Screening crystals of four elements by band gap

The search looks among 12 crystals of four elements for one with a band gap of 2.459 eV ± 0.100 eV. Candidates are calculated one by one with LDA in GPAW. The structures had been relaxed with PBEsol before these calculations. The mean atomic mass of each candidate is already known and listed below.

| candidate | structure | mean atomic mass (u) |
|---|---|---|
| LuScInN3 | Imm2 | 62.8 |
| CsRbMg2F6 | P4/mmm | 38.1 |
| Rb2IBrO6 | R3m | 47.4 |
| BaSn2PbO6 | P4/mmm | 67.8 |
| Mg2ZnCdO4 | P4mm | 36.3 |
| ScInSi2O7 | C2 | 29.8 |
| RbMgCuF4 | P4/mmm | 35.6 |
| Li2Ga2TeS3 | C2 | 47.1 |
| CoNi3SiGe | P3m1 | 56.0 |
| TaNbAsP | Imm2 | 94.9 |
| MnFeCo3Pt3 | P4mm | 109.1 |
| Ge2SnPb2C | I-4m2 | 115.1 |

Within crystals of four elements, earlier results link a higher mean atomic mass to a smaller band gap in most cases. Candidates are chosen with this in mind.

For LuScInN3, the first candidate, the band gap comes out at 1.022 eV. Since the value is below the target, the next candidate has a lower mean atomic mass: Li2Ga2TeS3 at 47.1 u, giving 2.397 eV. This value matches the target of 2.459 eV within the tolerance, so the search ends with this crystal.